### Crystals that contain lead screened by minimum direct gap

Among 12 crystals that contain lead, one is sought whose minimum direct gap lies within 0.1 eV of 4.7 eV. Each candidate is calculated in turn with PBE0@PBE in GPAW 26.7.0. Geometries were taken from a prior relaxation with LDA. Known mean atomic mass of the candidates:

```
candidate  structure  mean atomic mass (u)
SrHf2PbO6       Amm2                    75
LaNbPb2O6       Pmm2                    74
BaSn2PbO6     P4/mmm                    68
SnPbBi2O6         R3                    84
K2WPbF12        Cmmm                    44
ZrSnPb2O6       Pmm2                    72
MgPbS2           R3m                    74
CsPbBr3       I4/mcm                   116
BaZr2PbO6     P4/mmm                    62
CsPbBr2F      P4/mmm                   104
BaHf2PbO6     P4/mmm                    80
TaPb2BiO6       I4/m                    90
```

Earlier results for crystals that contain lead show that those with a higher mean atomic mass mostly have a smaller minimum direct gap. This guides the choice of candidates.

1. Candidate 1: MgPbS2. Result: 3.0 eV.
2. Since the value lies below the target, K2WPbF12 is chosen for its lower mean atomic mass of 44 u. Its result is 5.4 eV.
3. Since the value lies above the target, BaZr2PbO6 is chosen for its higher mean atomic mass of 62 u. Its result is 5.6 eV.
4. The outcome for BaZr2PbO6 runs counter to the expected tendency. Clearly more than the mean atomic mass matters here. The search is continued. Since the value lies above the target, ZrSnPb2O6 is chosen for its higher mean atomic mass of 72 u. Its result is 4.5 eV.
5. A straight line through the last two results puts the target at a mean atomic mass of about 70 u. Of the remaining candidates, BaSn2PbO6 (68 u) comes nearest, and it gives 4.7 eV.

This crystal meets the target of 4.7 eV, which concludes the search after five runs.